At which share of Cl replaced by F does the mean nearest-neighbour distance of NaCl (rock salt) reach 2.309 Å, within 0.020 Å? To answer this, we ran PBEsol calculations in VASP 6.6.1. Keep in mind that results exist only at 0, 25, 50, 75 and 100 %.

We start at 50 %, which gives 2.607 Å.

That is too high, and one run doesn't show which way to go, so a second run follows at 0 %. It gives 2.802 Å.

That moved away from the target, so we switch to the other side and try 75 %, which gives 2.489 Å.

The last step went the right way but not far enough, so the next run goes further, to 100 %. It gives 2.314 Å.

That result is within the tolerance, which ends the search.